The aim is a maximum zone-centre phonon frequency without LO shift of 327.42 cm⁻¹ (tolerance 2.00 cm⁻¹) for TiN (rock salt), to be reached by varying the pressure. Calculations use GFN1-xTB in tblite 0.8.0. Calculations are available only at 0, 3, 6, 9 and 12 GPa.

A first calculation at 6 GPa returns 305.86 cm⁻¹.

Too low, but a single point leaves the direction open, so a second run follows at 12 GPa. It yields 326.89 cm⁻¹. The search is complete after two runs, since this value matches the target within the tolerance.